## Which pressure gives Al3InN4 (P-43m) the wanted lattice parameter a

The target was a lattice parameter a of 4.520 Å for Al3InN4 (P-43m), within 0.002 Å, reached by varying the pressure. The calculations used PBE in VASP. Runs were possible only at 0, 1.5, 3 and 4.5 GPa.

The first run, at 0 GPa, gave 4.558 Å. The value so far was too high. Since pressure usually shortens the lattice parameters, the next run used 1.5 GPa, which gave 4.545 Å. A linear estimate from the last two runs put the target near 4.4 GPa. The run at 4.5 GPa, the closest setting available, gave 4.520 Å. This was close enough to 4.520 Å to end the search. In total it took three runs.